The question here is which of 14 crystals that contain potassium has a Debye temperature of 140 K, within 7 K. We calculate the Debye temperature for one candidate at a time with PET-OMAD-S in UPET. From previous calculations, we already know the volume per atom of every candidate. They are listed below.

| candidate | structure | volume per atom (Å³) |
|---|---|---|
| KAg3Br4 | Pm-3m | 25.144 |
| KC | I4_1/acd | 25.520 |
| K2PtBr4 | P4/mmm | 33.096 |
| KMgSb | P4/nmm | 31.065 |
| Rb3KCl4 | Pm-3m | 34.000 |
| K2SeBr6 | Fm-3m | 30.777 |
| CsK3Pd2Cl8 | Fmmm | 30.489 |
| K4IF3 | Pm-3m | 28.080 |
| KLiTe | P4/nmm | 29.021 |
| K2TaAsO6 | Fm-3m | 11.525 |
| K3Cu3As2 | R-3m | 23.659 |
| K3LiI4 | Pm-3m | 39.565 |
| KSn2AsBr2 | P-6m2 | 29.914 |
| KO | P6_3/mmc | 17.641 |

The choice is guided by a trend seen in earlier results for crystals that contain potassium: the ones with a larger volume per atom mostly have a lower Debye temperature.

The first candidate, KMgSb, gives 220 K.

That is too high, so we pick a crystal with a larger volume per atom next: Rb3KCl4, whose volume per atom is 34.000 Å³. It gives 185 K.

A linear estimate based on the last two results lands at a volume per atom of about 37.774 Å³. The nearest remaining candidate, K3LiI4 (39.565 Å³), gives 135 K.

This is close enough to the target of 140 K, so the search ends with this crystal after three runs.